This entry searches for the strain along [001] under uniaxial stress at which Al3Ga2InN6 (Cm) has a volume per atom of 11.513 Å³, within 0.007 Å³. All runs use PET-OMAD-S in UPET. Runs are available only at -0.5, 0, +0.5 and +1 %.

First run: 0 %, giving 11.533 Å³. Current value: too high. It is known that stretching a crystal usually gives it more volume. That points to -0.5 %, which gives 11.500 Å³. Settings -0.5 % and 0 % bracket the target of 11.513 Å³. Both miss the tolerance. -0.5 % comes closest, with 11.500 Å³. The target would be reached at about -0.30 % on a straight line between them.